Finding the share of Ti replaced by Hf that gives Ti2N (rutile) a desired distance to the site's neighbours

The question here is at which share of Ti replaced by Hf the distance to the site's neighbours of Ti2N (rutile) reaches 2.149 Å, within 0.007 Å. Calculations with PET-OMAD-S in UPET 0.3.1 are used to answer it. Calculations are available only at the following settings: 0, 6.25, 12.5 and 25 %.

A first calculation at 0 % yields 2.058 Å.

The opening run was placed at the edge of the range of settings. Its result fell short of the target, which leaves only the settings on one side to explore. Moving to 6.25 % gives 2.145 Å.

This is close enough to 2.149 Å to end the search, which took two runs in total.